For 15 crystals that contain oxygen, the question is which one has a volume per atom of 15.367 Å³ within 0.300 Å³. Runs use PBEsol with VASP, one crystal at a time. The mean atomic mass is already known for each candidate:

\begin{tabular}{lrr}
\hline
candidate & structure & mean atomic mass (u) \\
\hline
LaLuO3 & P6\_3/mmc & 72.4 \\
NiCuO2 & C2/m & 38.6 \\
Mg2GaIn3O8 & R-3m & 42.2 \\
In2CdSiO6 & P-6m2 & 46.6 \\
AlGa7C2O8 & P1 & 37.1 \\
NiO & rock salt & 37.3 \\
KLiBi2O6 & R32 & 56.0 \\
TaRuSn2O6 & Pmm2 & 61.5 \\
Hf3O & P6\_322 & 137.9 \\
ZrRuPb2O6 & P4/mmm & 70.3 \\
BaCdSO & Cmcm & 74.4 \\
SrCaTiMnO6 & Pmmm & 32.6 \\
WSnO4 & I4\_1md & 61.1 \\
Cs3TaNb2O9 & Cmmm & 60.6 \\
Ca2FeCuO4 & P4/mmm & 32.9 \\
\hline
\end{tabular}

In earlier results for crystals that contain oxygen, those whose mean atomic mass is higher mostly have a larger volume per atom. The selection follows this rule, restricted to crystals that contain oxygen.

In2CdSiO6 comes first and gives 12.724 Å³. Below target, so a higher mean atomic mass is needed. ZrRuPb2O6, at 70.3 u, gives 13.175 Å³. Too low: the search moves to a higher mean atomic mass, choosing BaCdSO (74.4 u). The result is 21.038 Å³. This is too high, so a crystal with a lower mean atomic mass is next: LaLuO3, with 72.4 u. It gives 15.834 Å³. The search did not find the wanted crystal. Its mean atomic mass should fall between 70.3 u and 72.4 u, going by the rule followed and the results from four runs. No candidate left untried lies in that interval. The closest result was for LaLuO3, with 15.834 Å³.